The task is to find a crystal with a band gap of 2.34 eV, within 0.10 eV, among 12 crystals with the antifluorite structure. Calculations run one by one with LDA in FLEUR. Geometry relaxation was done separately, using PBEsol.

Known mean atomic mass of each candidate:

\begin{tabular}{lr}
\hline
candidate & mean atomic mass (u) \\
\hline
Ga2Au & 112.1 \\
Na2S & 26.0 \\
Rb2O & 62.3 \\
K2S & 36.8 \\
Ni2Si & 48.5 \\
Rb2Te & 99.5 \\
Rb2S & 67.7 \\
Al2Cu & 39.2 \\
Li2S & 15.3 \\
Cu2Au & 108.0 \\
Li2Se & 31.0 \\
Ca2Pb & 95.8 \\
\hline
\end{tabular}

For crystals with the antifluorite structure, earlier results link mean atomic mass and band gap. A higher mean atomic mass mostly means a smaller band gap. The next candidate is chosen on that basis.

1. The search starts with Al2Cu, which gives 0.00 eV.
2. Too low. So the next pick has a lower mean atomic mass. Li2S, with 15.3 u, gives 3.15 eV.
3. The two latest results on a straight line point to a mean atomic mass near 21.4 u. Of the remaining crystals, Na2S is closest, with 26.0 u. It gives 2.30 eV.

This is the crystal the search was for. The search ends.